We look for the thickness of a film with (110) faces at which AlAs (zinc blende) has a mean nearest-neighbour distance of 2.4485 Å, within 0.0004 Å. The runs use MACE-MPA-0 in MACE. The search is limited to 4.1, 6.1, 8.1 and 10.1 Å. Runs at other settings are not possible.

We start at 8.1 Å. The result is 2.4476 Å. The value is too low, but the direction is not yet known. A second run at 4.1 Å gives 2.4333 Å. That moved away from the target. The next run is on the other side, at 10.1 Å. It gives 2.4487 Å. This lies within the tolerance of the target. The search took three runs.